Our aim was to find a candidate among 8 crystals with the Heusler structure with an elastic constant C12 within 3.00 GPa of 100.97 GPa. The calculations were done one crystal at a time in UPET 0.3.1 with PET-OMAD-S.

We start from the mean nearest-neighbour distances of the candidates, which were calculated before:

| candidate | mean nearest-neighbour distance (Å) |
|---|---|
| ZrGaNi2 | 2.612 |
| ScZn2Au | 2.735 |
| Li2AgBi | 2.859 |
| TiInAg2 | 2.833 |
| ZrZnCu2 | 2.651 |
| MgInSn2 | 3.182 |
| LiPd2Ge | 2.589 |
| V2AlRe | 2.603 |

For crystals with the Heusler structure, a larger mean nearest-neighbour distance usually goes along with a lower elastic constant C12, based on earlier results. This helped us choose the next candidate. For MgInSn2, our first candidate, we get an elastic constant C12 of 52.67 GPa. This is lower than we want, so we went to Li2AgBi, whose mean nearest-neighbour distance of 2.859 Å is smaller. We get 43.49 GPa. The result for Li2AgBi is further from the target than before, which the rule of thumb did not predict. The mean nearest-neighbour distance is only part of the story, and the search goes on. With the result below the target, ZrGaNi2 is chosen for its smaller mean nearest-neighbour distance of 2.612 Å. It gives 137.10 GPa. From a straight line through the last two results, the target lies at a mean nearest-neighbour distance of about 2.707 Å. The nearest candidate left is ScZn2Au, with 2.735 Å, giving 101.45 GPa. So this is the crystal we were looking for.